### A target formation energy among crystals that contain aluminium

Using PBEsol in Quantum ESPRESSO, the formation energy is calculated candidate by candidate until one of the 9 crystals that contain aluminium comes within 0.1000 eV/atom of -2.9699 eV/atom.

Each candidate's mean nearest-neighbour distance comes from earlier calculations and is shown in the following table.

```
candidate           mean nearest-neighbour distance (Å)
AlPb3 (Cu3Au type)                               3.3876
AlIn5As5P (Pm)                                   2.5591
LiAl5O8 (Pmna)                                   1.8299
Al2Co2Ag (R-3m)                                  2.5016
Cr2AlC (P6_3/mmc)                                2.1161
AlGa2In3Sb6 (P31m)                               2.6988
AlPd2Ir2As (P4mm)                                2.4235
AlGaO3 (Imma)                                    1.8468
AlIn3N4 (C2/m)                                   2.1567
```

Earlier results for crystals that contain aluminium show that those with a larger mean nearest-neighbour distance mostly have a higher formation energy. This guides the choice of candidates. A first calculation for AlPd2Ir2As yields a formation energy of -0.3048 eV/atom. With the result too high, LiAl5O8 follows, having a smaller mean nearest-neighbour distance of 1.8299 Å. It gives -3.0219 eV/atom. This crystal is the one that was looked for, found after two runs.